### Tuning the density of VC (rock salt) through the biaxial strain in the (001) plane

The aim of this part of the work was to locate the biaxial strain in the (001) plane for which the density of VC (rock salt) equals 5.791 g/cm³ within a tolerance of 0.020 g/cm³. The calculations were carried out with GFN1-xTB in tblite. Since runs are possible only at -2, -1, 0, +1 and +2 %, the answer is restricted to these values.

Starting at 0 %, we obtain 5.944 g/cm³.
It is known that stretching a crystal usually lowers its density. As the current result was too high, this pointed to +1 % as the next setting, and the run there gave 5.861 g/cm³.
Drawing a straight line through the last two points suggests that the target is reached at roughly +1.8 %. At the nearest available setting, +2 %, the calculation yields 5.778 g/cm³.
The result is thus within the tolerance, and the search concluded after three runs in total.

The runs described above are summarized in the following table in the sequence in which they were made.

| strain (%) | density (g/cm³) |
|---|---|
| 0 | 5.944 |
| 1 | 5.861 |
| 2 | 5.778 |